The aim is to determine the shear strain between [010] and [001] at which the mean nearest-neighbour distance of TaNbP2 (Imm2) reaches 2.518 Å to within 0.001 Å. The question is addressed through calculations with PBE in VASP 6.6.1. Runs were possible at 0, +1.5, +3 and +4.5 % only, and the discussion below is confined to these settings.

The first calculation, at 0 %, gives 2.537 Å. With the initial run placed at the end of the range and its result lying above the target, every remaining candidate setting lies on a single side. Of these, +3 % is taken next, and it gives 2.525 Å. From the last two runs, a linear estimate gives about +4.8 %. Of the available settings, +4.5 % lies closest, and it yields 2.518 Å. The deviation from the target is within the tolerance. The search is accordingly complete after three runs.